# Which thickness of a film with (11-20) faces gives InAlSb2 (P3m1) the wanted ionisation energy

Using GPAW 26.7.0 with PBEsol, we vary the thickness of a film with (11-20) faces for InAlSb2 (P3m1) until its ionisation energy comes to 5.2 eV, within 0.1 eV. The setting can take the values 4.5, 6.7, 8.9 and 11.2 Å, and runs at intermediate settings are not possible.

A first run at 6.7 Å yields 5.0 eV. The first value is too low, and one point gives no direction. The run at 11.2 Å returns 4.8 eV.

Wrong direction: the next run goes to 4.5 Å, on the opposite side, and yields 5.2 eV. That meets the target of 5.2 eV within the tolerance. The search ends after three runs.